**Finding a target minimum optical phonon frequency among crystals of space group I-42d**

Here we search 11 crystals of space group I-42d for a minimum optical phonon frequency of 44 cm⁻¹, allowing 9 cm⁻¹. The calculations use PBEsol in VASP 6.6.1 and treat one candidate at a time.

The table below summarizes the volume per atom of each candidate, taken from earlier calculations.

| candidate | volume per atom (Å³) |
|---|---|
| MgTiN2 | 12.389 |
| SiS2 | 21.654 |
| ZnCN2 | 13.040 |
| CdSiAs2 | 23.783 |
| LiYS2 | 24.752 |
| InCuTe2 | 29.608 |
| B2CS | 8.708 |
| TiCdN2 | 13.691 |
| Mg2TeS | 27.390 |
| NaPN2 | 10.809 |
| GaInN2 | 13.275 |

The choice is guided by what earlier results show for crystals of space group I-42d. Within this group, a larger volume per atom mostly comes with a lower minimum optical phonon frequency.

The calculation for LiYS2 comes first and gives 76 cm⁻¹. We are above the target, and a crystal with a larger volume per atom comes next: Mg2TeS, at 27.390 Å³. Its result is 63 cm⁻¹. That lies above the target, so we look for a larger volume per atom. The choice is InCuTe2, whose volume per atom is 29.608 Å³, and the result is 49 cm⁻¹. With this, the target of 44 cm⁻¹ is met, and the search among the crystals ends.